For SiC (P3m1), the task is to find the strain along [11-20] under uniaxial stress at which the transverse strain comes to -0.209 %, give or take 0.020 %. The runs were done with non-SCC DFTB in DFTB+. One thing to be aware of is that the setting cannot be varied freely. Runs are possible at -3, -1.5, +1.5 and +3 % and at no other values.

The first run, at -3 %, gives 0.440 %. The current result is too high, and a crystal that is stretched in one direction usually shrinks across it. Putting those two together, the next setting to try was +1.5 %. It gave -0.165 %.

Moving in the same direction was correct but did not go far enough. At +3 %, further along, the value is -0.272 %. Neither +1.5 % nor +3 % gives a value within the tolerance, although the target of -0.209 % lies between their results and they are adjacent settings. The closest is +1.5 %, with -0.165 %. A linear estimate places the target at about +2.1 %.